The question is at which share of Al replaced by Ga the maximum zone-centre vibration frequency of AlN (wurtzite) reaches 728 cm⁻¹, within 2 cm⁻¹. I answer it with r2SCAN calculations in VASP. I can run the calculation at 0, 25, 50, 75 and 100 % and at no other setting.

The first run, at 25 %, gives 736 cm⁻¹. The result lies above the target. To see which way the value moves, I made a second run at 75 %. It comes out at 713 cm⁻¹. A straight line through the last two runs reaches the target at about 42 %. The nearest available setting is 50 %, which gives 727 cm⁻¹. This is close enough to the target of 728 cm⁻¹, and the search ends after three runs.

For reference, I have collected all runs in the table that follows, in the order in which they were made.

\begin{tabular}{lr}
\hline
share replaced (\%) & max. vibration at Γ (cm⁻¹) \\
\hline
25 & 736 \\
75 & 713 \\
50 & 727 \\
\hline
\end{tabular}